### Biaxial strain in the (001) plane needed for a chosen density in Ti2V2CN (C2/m)

For Ti2V2CN (C2/m), we look for the biaxial strain in the (001) plane that brings the density to 5.443 g/cm³, to within 0.006 g/cm³, using PBEsol calculations in Quantum ESPRESSO. Runs can be done only at -0.5, 0, +0.5 and +1 %, and at no other settings.

The search opens with a run at 0 %. The result is 5.408 g/cm³. The value so far is too low. Since stretching a crystal usually lowers its density, the next run uses -0.5 %, which gives 5.446 g/cm³. That falls within tolerance, which finishes the search in two runs. An interpolation between the runs puts the exact value of 5.443 g/cm³ at about -0.461 %.